# Fe2CoNiB4 (Pm): biaxial strain in the (001) plane required for a target maximum atomic spin moment

Calculations with PBE in VASP serve to find the biaxial strain in the (001) plane at which the maximum atomic spin moment of Fe2CoNiB4 (Pm) equals 0.754 μB within 0.010 μB. Runs could be performed at -2, -1, 0, +1 and +2 % and at no other settings.

A first calculation at −2 % gives 0.982 μB.

The first run, at the extreme end of the available settings, gives a value above the target, so only the settings on one side remain. The next is 0 %, which gives 0.881 μB.

Drawn through the last two runs, a straight line meets the target at about +2.5 %. The next run is at +2 %, the nearest setting, and gives 0.754 μB.

At +2 %, the result of 0.754 μB lies within the tolerance, and the search ends after three runs.